## Biaxial strain in the (11-20) plane required for a target maximum atomic spin moment in CoRh (R-3m)

The question addressed is at which biaxial strain in the (11-20) plane the maximum atomic spin moment of CoRh (R-3m) comes to 1.87 μB, within 0.01 μB. It is answered with PW91 calculations in VASP. Runs are restricted to 0, +1.2, +2.4 and +3.6 %.

The search is started at 0 %, where 1.78 μB is obtained. The first run was made at one end of the available settings, and its value was too low. Only settings on one side remain, so +2.4 % was run next. It gave 1.87 μB. This is within the tolerance, and the search ends after two runs.